To find out at which biaxial strain in the (001) plane the mean nearest-neighbour distance of ZnSn7O8 (Pmm2) equals 2.181 Å within 0.001 Å, a series of PBE+D3(BJ) runs was made in VASP 6.6.1. We only have calculations at -1.5, -1, -0.5 and 0 %, so those are the settings to choose from.

We start at −1 %, which gives 2.172 Å. The value so far is too low. Since stretching a crystal usually moves its atoms apart, the next setting to try is −0.5 %, which gives 2.176 Å. The last two points, joined by a straight line, hit the target at about +0.12 %. At 0 %, the nearest setting on offer, the result is 2.180 Å. It is within the tolerance, so the search is done after three runs.